The pressure required for a chosen density in GeSb2Te2Se2 (R-3m)

For GeSb2Te2Se2 (R-3m), which pressure brings the density to 6.46 g/cm³, within 0.03 g/cm³? Each trial is a MACE-MPA-0 calculation in MACE 0.3.16. The available settings are 0, 1, 2, 3 and 4 GPa. There are no runs at any other setting.

First run, at 0 GPa: 6.32 g/cm³.

We know that pressure raises the density. With the current value too low, that points to 1 GPa, and the run there gives 6.47 g/cm³.

That meets the target of 6.46 g/cm³ within the tolerance, which ends the search.